### Tuning the band gap of Rb4CuIrC4 (P-3m1) through the share of Rb replaced by Cs

To find the share of Rb replaced by Cs at which Rb4CuIrC4 (P-3m1) attains a band gap of 0.672 eV, within 0.010 eV, we performed a series of PBEsol calculations with Quantum ESPRESSO. Since runs are possible only at 0, 25, 50, 75 and 100 %, the answer is restricted to these values.

We began at 50 %, where the calculation yields 0.830 eV. Being too high, this result called for a second run to establish the direction of change. At 75 %, we obtain 0.869 eV.

As the last step went in the wrong direction, we turned to the other side and calculated at 0 %, which gives 0.674 eV. The result is thus within the tolerance, and the search concluded after three runs in total.